Determination of the pressure yielding a specified minimum direct gap for SrZrSnPbO6 (P4/mmm)

For SrZrSnPbO6 (P4/mmm), the pressure that brings the minimum direct gap to 2.457 eV within 0.020 eV was sought through calculations with PBEsol in VASP. The settings available for the runs are limited to 0, 2.5, 5 and 7.5 GPa.

Initially, a value of 2.308 eV was obtained at 0 GPa.

Since the first run, at the outermost setting, gave too low a value, only one direction was left open. Accordingly, 2.5 GPa was examined next, and 2.450 eV was obtained.

This result is within the tolerance, so the search was concluded.